### Selecting by density among crystals that contain tellurium

I sought, among 17 crystals that contain tellurium, a crystal with a density of 5.038 g/cm³ within 0.100 g/cm³. The density was computed with PET-OMat-S in UPET, one candidate at a time. I list here the mean atomic mass of the candidates, a quantity already available for all of them.

\begin{tabular}{lrr}
\hline
candidate & structure & mean atomic mass (u) \\
\hline
Cd3Te2Se & Cm & 111.9 \\
Pb3TeSe2 & P-3m1 & 151.2 \\
Be2TeSe & Cm & 56.1 \\
Hg4TeSeS2 & P-4m2 & 134.1 \\
Mg2Cd2Te2SeS & Pmm2 & 80.0 \\
Pb4Te2SeS & Fmmm & 149.4 \\
Cd4TeSeS2 & R3m & 90.0 \\
Mn2HgTe3 & I-4m2 & 115.5 \\
Ba3Te2Se & P3m1 & 124.4 \\
Cd8Te3Se5 & P3m1 & 104.8 \\
Mg3PtTe2Se2 & Pmmm & 85.1 \\
Ni5Te8 & P-3m1 & 101.1 \\
MgZnCd4Te6 & Cm & 108.7 \\
Be6Te5Se & Cm & 64.3 \\
ZnIn2TeSe3 & Cm & 94.2 \\
GaAuTe2 & I-42d & 130.5 \\
Ge2Sn2TeSe3 & Pmmm & 93.4 \\
\hline
\end{tabular}

My choice is guided by earlier results for crystals that contain tellurium, in which those with a higher mean atomic mass mostly also show a higher density. For MgZnCd4Te6, the first candidate, I obtain 5.186 g/cm³. Since the value exceeds the target, the next candidate should have a lower mean atomic mass. I chose Cd8Te3Se5 (104.8 u) and obtained 5.397 g/cm³. Contrary to expectation, Cd8Te3Se5 moves the result away from the target. The mean atomic mass is thus only a partial guide, but I keep to the search. As the value is too high, I went on to ZnIn2TeSe3, whose mean atomic mass of 94.2 u is lower. The calculation gives 5.160 g/cm³. A straight line through the last two results puts the target at a mean atomic mass of about 88.7 u. Of the remaining candidates, Cd4TeSeS2 comes nearest, at 90.0 u, and it gives 5.073 g/cm³. This is the crystal I was looking for, so the search ends here, after four runs.